For MgZnIn4O8 (F-43m), a mean nearest-neighbour distance of 2.076 Å is targeted, with a tolerance of 0.002 Å. The pressure is varied, and each setting is calculated with PBE in GPAW 26.7.0. The available runs cover the settings 0, 3, 6 and 9 GPa. No other setting can be run.

A first calculation is made at 6 GPa. It yields 2.060 Å. The last result was too low. The correction follows from the fact that pressure usually brings the atoms closer together. The next run was made at 3 GPa. This gave 2.077 Å. This value is within the tolerance. The search ends after two runs.